### Selecting among oxygen vacancies by their defect formation energy

The aim is to find, among 9 oxygen vacancies, a crystal whose defect formation energy is 3.5 eV to within 0.1 eV. Candidates were calculated one after another using r2SCAN+D3(BJ) in VASP. The outward shift of the neighbours of each candidate is known from earlier calculations and is listed in the table below.

| candidate | crystal structure | defect | mean outward shift of neighbours (Å) |
|---|---|---|---|
| BaP2H4O4 | Ccce | O vacancy, cell of 43 atoms | -0.22 |
| Hg2SO4 | P2/c | O vacancy (site 1 of 2), cell of 27 atoms | -0.32 |
| MgSn3O4 | Pmm2 | O vacancy (next to 2 Mg and 2 Sn), cell of 31 atoms | 0.01 |
| ZnCdH4O4 | P2/m | O vacancy (1-fold site), cell of 29 atoms | -0.93 |
| As3H5O10 | P-1 | O vacancy (site 2 of 5), cell of 35 atoms | -0.95 |
| BiClO | P4/nmm | O vacancy, cell of 23 atoms | -0.03 |
| CdSn5O6 | Pmm2 | O vacancy (site 4 of 4), cell of 23 atoms | -0.12 |
| HfO2 | CdI2 type | O vacancy, cell of 26 atoms | 0.01 |
| SbOF | Pnma | O vacancy, cell of 23 atoms | -0.07 |

Within oxygen vacancies, the outward shift of the neighbours and the defect formation energy have mostly risen together in earlier results, those with a larger outward shift of the neighbours having a higher defect formation energy. The next candidate is chosen accordingly.

A first calculation on the O vacancy in As3H5O10 yields 2.9 eV.

The value lies below the target. The O vacancy in ZnCdH4O4, whose outward shift of the neighbours is larger at -0.93 Å, is therefore calculated next and gives 3.5 eV.

Since the value is within the tolerance, this crystal is identified as the one sought, and no further candidates need to be examined.